At which strain along [111] under uniaxial stress does the transverse strain of TiH2 (fluorite) come to 1.41 %? We accept results within 0.10 %. The calculations use SCAN in VASP. The runs are limited to -2.4, -1.2, +1.2 and +2.4 %.

At +2.4 %, the first run gives −1.33 %. It is known that a crystal that is stretched in one direction usually shrinks across it. The current value is too low, so the next setting was +1.2 %. This run gave −0.74 %. A straight line through the last two runs reaches the target at about −3.2 %. The nearest setting we can use is −2.4 %. It gives 1.41 %. That is close enough to the target of 1.41 %. The search stops here.